Using VASP with PBEsol, we search for the strain along [0001] under uniaxial stress that brings the volume per atom of W3Mo5N8 (P-6m2) to 9.860 Å³ within 0.006 Å³. No setting other than -0.75, 0, +0.75 and +1.5 % can be sampled.

At +0.75 %, the initial calculation yields 9.938 Å³.

-0.75 % is chosen next because the value is too high and stretching a crystal usually gives it more volume. This run gives 9.863 Å³. This value falls inside the tolerance, which concludes the search.